Among 13 crystals that contain aluminium, which one has a formation energy of −0.6376 eV/atom? The tolerance is 0.0600 eV/atom. Candidates are calculated one after another with PBEsol in VASP.

Earlier calculations give the volume per atom for every candidate. The following table lists them.

```
candidate	structure	volume per atom (Å³)
ScAlIn2O6	R3	11.3
AlInB2Sb4	Cm	24.5
AlGa3InN5	P2/m	9.8
ScAlIn2N4	Cmmm	11.3
Al2In2SbAs3	Amm2	26.9
AlGa7As5P3	Pm	21.7
Al4As3P	Pc	22.3
AlSbAsN	R3m	20.2
Al2GaN3	Pmmn	8.7
ScAl2Ga3N6	Cm	11.5
Al2GaBN4	I-42m	9.4
Al6GaSb7	I-4m2	29.2
TiAl2Rh	P4/mmm	14.5
```

Earlier results for crystals that contain aluminium show that those with a larger volume per atom mostly have a higher formation energy. This trend guides the choice of candidates. The first candidate is Al2GaBN4. Its formation energy comes out as −1.1123 eV/atom. The value is below the target. The next candidate needs a larger volume per atom. ScAl2Ga3N6 has 11.5 Å³ and gives −1.0670 eV/atom. The target is higher than this result. A candidate with a larger volume per atom is therefore chosen. AlSbAsN, at 20.2 Å³, gives 0.3500 eV/atom. A straight line through the last two results puts the target at a volume per atom of about 14.1 Å³. Of the crystals left, TiAl2Rh comes nearest with 14.5 Å³, and it gives −0.6390 eV/atom. This is the crystal that was looked for. No further candidates need to be checked.